One at a time, 8 crystals of space group Cm are calculated with PET-OMat-S in UPET 0.3.1 until one gives a density of 2.23 g/cm³ within 0.10 g/cm³.

For every candidate, mean atomic mass is known in advance:

| candidate | mean atomic mass (u) |
|---|---|
| Be6TeSe5 | 48 |
| SiGe2Sn | 73 |
| MgHg5S6 | 102 |
| Mg5SeS4 | 33 |
| CaMg2Al2 | 29 |
| Ga2BSbAs2 | 70 |
| Y2Sc3InSb6 | 97 |
| Si4Ge7Sn | 62 |

For crystals of space group Cm, earlier results show that a higher mean atomic mass mostly goes with a higher density. This trend guides the choice of the next candidate.

The calculation for Y2Sc3InSb6 comes first and returns 5.76 g/cm³. Since the value is too high, Mg5SeS4 is tried next, having a lower mean atomic mass of 33 u. It yields 2.29 g/cm³. Since this agrees with the target of 2.23 g/cm³, the search ends with this crystal.